So for Hf2SiGeO8 (I-4), we're looking for the strain along [100] under uniaxial stress where the mean nearest-neighbour distance comes out at 1.782 Å, within 0.001 Å. The runs are PBEsol, done in Quantum ESPRESSO. The choices are -3, -1.5, 0, +1.5 and +3 %. Those are the only settings we can run.

Start with 0 %. It comes out at 1.787 Å. Our value is too high. Because stretching a crystal usually moves its atoms apart, the next step is -3 %. It gives 1.778 Å. A linear estimate from the last two runs says about -1.7 %. Closest available is -1.5 %. It gives 1.782 Å. That is within the tolerance. We stop here.